## Setting the lattice parameter c of MgZnSeS (P3m1) by variation of pressure

At which pressure does the lattice parameter c of MgZnSeS (P3m1) reach 6.55 Å, within 0.01 Å? This is determined by calculations with PBEsol in VASP 6.6.1. Runs are possible only at the following settings: 0, 1.5, 3 and 6 GPa.

The search begins at 0 GPa, which gives 6.58 Å.

The value so far is too high. Since pressure usually shortens the lattice parameters, the next setting was taken on the side this indicates: 3 GPa, which gave 6.49 Å.

The last two runs, joined by a straight line, put the target near 1.0 GPa. At 1.5 GPa, the nearest available setting, 6.53 Å is obtained.

Neither 0 GPa nor 1.5 GPa gives a result within the tolerance, although the target of 6.55 Å lies between their results and no setting exists between the two. Closest result: 6.53 Å, for 1.5 GPa. The target would be reached at about 0.9 GPa on a straight line between the two results.